Goal: find the biaxial strain in the (0001) plane at which the density of Al2AsP (R3m) reaches 3.118 g/cm³, within 0.007 g/cm³. Calculations with PBEsol in Quantum ESPRESSO. Only -1, 0, +1 and +2 % are open for calculation.

The starting run, at 0 %, yields 3.068 g/cm³. As stretching a crystal usually lowers its density, a value that is too low calls for a step toward -1 %. That run gives 3.114 g/cm³. Done: 3.114 g/cm³ at -1 %. Two runs in all.